I sought the shear strain between [0001] and [1-100] at which the minimum direct gap of CdS (wurtzite) reaches 1.06 eV within 0.01 eV, using PBEsol calculations in VASP. Calculations can be carried out only at the following settings: 0, +2.25, +4.5 and +6.75 %.

The first run, at 0 %, gave 1.09 eV. Starting from an extreme setting gave a value that was too high. With every remaining setting on one side, +2.25 % was tried next, and the result was 1.06 eV. This lies within the tolerance around the target of 1.06 eV, so I ended the search after two runs.